# Finding the pressure at which ZnS (zinc blende) has the desired linear thermal expansion coefficient at 300 K

This search concerns ZnS (zinc blende): which pressure brings its linear thermal expansion coefficient at 300 K to 3.6 ×10⁻⁶/K, within 0.2 ×10⁻⁶/K? Each run is a calculation with PET-OMAD-S in UPET 0.3.1. Runs may be made at 0, 2.5, 5, 7.5 and 10 GPa. No other settings are possible.

At 2.5 GPa, the first calculation yields 5.1 ×10⁻⁶/K.

The value is too high, but a single run does not indicate the direction. A second run at 0 GPa gives 6.2 ×10⁻⁶/K.

Drawing a straight line through the last two results places the target at about 5.9 GPa. The run is made at 5 GPa, the nearest setting, and gives 3.7 ×10⁻⁶/K.

This agrees with the target of 3.6 ×10⁻⁶/K within the tolerance. The search stops.